The question is which of 10 crystals of space group Cm that contain sulfur has a bulk modulus equal to 48.5 GPa to within 1.0 GPa. Candidates are calculated one after another with Stillinger-Weber, using LAMMPS 22 Jul 2025.

Table: volume per atom of each candidate, taken from earlier calculations.

| candidate | volume per atom (Å³) |
|---|---|
| Zn4TeSe2S | 23.58 |
| Zn6Se5S | 22.30 |
| Cd2SeS | 26.23 |
| Zn2SeS | 21.45 |
| Zn2Cd3Te2Se2S | 27.20 |
| Hg7Te5SeS | 31.48 |
| Zn2HgSeS2 | 22.61 |
| Hg2SeS | 26.58 |
| Cd6Te2SeS3 | 28.13 |
| Cd3HgTe3S | 31.46 |

For crystals of space group Cm that contain sulfur, earlier results indicate that volume per atom and bulk modulus mostly move in opposite directions: a larger volume per atom goes with a lower bulk modulus. This relation is used to select candidates.

The first candidate is Zn2Cd3Te2Se2S. Its bulk modulus is 57.8 GPa. To lower the result, Cd3HgTe3S is chosen, whose volume per atom is larger (31.46 Å³). Its value is 46.5 GPa. Since the value falls short of the target, the search moves to a smaller volume per atom. Cd6Te2SeS3, at 28.13 Å³, gives 52.2 GPa. Outcome: no match. Expected range of volume per atom, derived from the results so far and the search rule: 28.13 Å³ to 31.46 Å³. Untried candidates within this range: none. Closest computed value: 46.5 GPa, for Cd3HgTe3S. Runs performed: three runs.